# Exercise: the mean nearest-neighbour distance of ScCrMo2 (P2/m) as a function of the biaxial strain in the (100) plane

Using MACE 0.3.16 and MACE-MPA-0, we search for the biaxial strain in the (100) plane at which ScCrMo2 (P2/m) reaches a mean nearest-neighbour distance of 2.699 Å within 0.004 Å. Calculations are available only at the following settings: -2, -1, 0, +1 and +2 %.

At 0 %, the first result is 2.653 Å. The value so far is too low. Because stretching a crystal usually moves its atoms apart, the next setting should lie on the side this indicates, so we try +2 %. It gives 2.698 Å. Since this result is within the tolerance of the target, no further run is needed.